Locating a crystal of a given band gap among crystals with the zinc-blende structure

The study searches 11 crystals with the zinc-blende structure for one with a band gap of 1.33 eV, within 0.10 eV. We compute the band gap for one candidate after another, using RPBE in Elk. The structures come from a prior relaxation with PBEsol. We start from the mean atomic mass, which the table gives for each candidate.

| candidate | mean atomic mass (u) |
|---|---|
| WN | 98.92 |
| InN | 64.41 |
| NiSe | 68.83 |
| AlSb | 74.37 |
| CdTe | 120.00 |
| BN | 12.41 |
| NbP | 61.94 |
| GaN | 41.87 |
| ZnSe | 72.18 |
| AlN | 20.49 |
| GaP | 50.35 |

The choice follows a trend in earlier results for crystals with the zinc-blende structure: a higher mean atomic mass usually comes with a smaller band gap.

For GaN, the first candidate, we obtain a band gap of 1.82 eV.

Since the value lies above the target, we choose a higher mean atomic mass and calculate GaP (50.35 u), which gives 1.68 eV.

From a linear estimate, the target lies at a mean atomic mass of about 71.55 u. Among the candidates left, ZnSe is closest with 72.18 u, giving 1.51 eV.

A linear estimate from the last two results suggests a mean atomic mass of about 95.29 u. Among those left, WN is nearest, at 98.92 u. Its result is 0.00 eV.

A linear estimate from the last two results suggests a mean atomic mass of about 75.37 u. Among those left, AlSb is closest with 74.37 u. Its result is 1.32 eV.

That matches the target of 1.33 eV, and the search stops after five runs.